Calculations with PET-OMAD-S, run in UPET, were set up to find the biaxial strain in the (110) plane at which the maximum zone-centre phonon frequency without LO shift of Pt3Sn (Cu3Au type) reached 183.06 cm⁻¹, give or take 1.00 cm⁻¹. Only a fixed set of settings was available for the simulations: -2.25, -1.5, -0.75 and 0 %.

At 0 %, the starting point, the result was 171.43 cm⁻¹.
An extreme setting opened the search and produced a value below the target. The next step therefore went the only way left, to −1.5 %, where the result was 179.58 cm⁻¹.
A linear estimate from the last two runs put the target near −2.14 %, so the run was made at −2.25 %, the closest setting available. It gave 185.25 cm⁻¹.
In the end the target of 183.06 cm⁻¹ was bracketed but not met. The results for the neighbouring settings −2.25 % and −1.5 % both fell outside the tolerance, with −2.25 % nearer at 185.25 cm⁻¹. Joining them with a straight line gave an estimate of about −1.96 % for the point where the target would be reached.